# Which of the phosphorus-doped crystals has the wanted substitution energy

The aim is to find, among 10 phosphorus-doped crystals, one with a substitution energy of 1.14 eV, within a tolerance of 0.03 eV. The calculations use PBE+D3(BJ) in GPAW and are done one candidate at a time. Earlier calculations provide the distance to the site's neighbours for all candidates. They are collected here.

```
candidate  crystal structure                     defect  mean distance to neighbours (Å)
TaSe2                 P6_3mc  P-doped, cell of 36 atoms                            2.462
ZrSnO4                 P-3m1  P-doped, cell of 24 atoms                            2.580
Mo4TeSeS6               P3m1  P-doped, cell of 36 atoms                            2.430
NbSeS                  P-3m1  P-doped, cell of 24 atoms                            2.471
TaS2               CdI2 type  P-doped, cell of 27 atoms                            2.469
WMoTeS3                 P3m1  P-doped, cell of 36 atoms                            2.429
ZrSnS4                  P2/m  P-doped, cell of 24 atoms                            2.474
MoSnS4                 P-6m2  P-doped, cell of 24 atoms                            2.464
Sn4Se7S                   Pm  P-doped, cell of 24 atoms                            2.621
Mo2TeSe2S               P3m1  P-doped, cell of 24 atoms                            2.450
```

Earlier results for phosphorus-doped crystals show that those with a larger distance to the site's neighbours mostly have a higher substitution energy. This guides the choice of the next candidate. For the first candidate, P-doped NbSeS, the substitution energy comes out as 1.56 eV. Since the result exceeds the target, the next choice is P-doped Mo2TeSe2S, whose distance to the site's neighbours of 2.450 Å is smaller. It yields 0.21 eV. A straight line through the last two results puts the target at a distance to the site's neighbours of about 2.464 Å. Of the remaining candidates, P-doped MoSnS4 comes nearest (2.464 Å), and it gives 1.35 eV. Drawing a straight line through the last two results, we expect the target near a distance to the site's neighbours of 2.461 Å. P-doped TaSe2, with 2.462 Å, is the nearest remaining candidate and gives 1.20 eV. The search ends here without a match. Judging by the results so far and the rule that guided the search, the crystal we are looking for should have a distance to the site's neighbours between 2.450 Å and 2.462 Å, but none of the candidates not yet computed falls in that range. The closest result came from P-doped TaSe2, at 1.20 eV.